This section determines, by rigid-ion Morse calculations in LAMMPS 22 Jul 2025, the biaxial strain in the (001) plane that brings the volume per atom of Si3GeO8 (P2/m) to 8.62 Å³ with a tolerance of 0.02 Å³. Calculations can be run only at the following settings: 0, +1, +2 and +3 %.

The first run, at +2 %, gives 8.81 Å³. The value so far is too high. Since stretching a crystal usually gives it more volume, the next setting lies on the side this indicates, and +1 % gives 8.71 Å³.

Fitting a straight line to the last two results puts the target at roughly +0.1 %. The closest setting that can be used is 0 %, and it gives 8.61 Å³. This is within tolerance of the target, so the search ends here.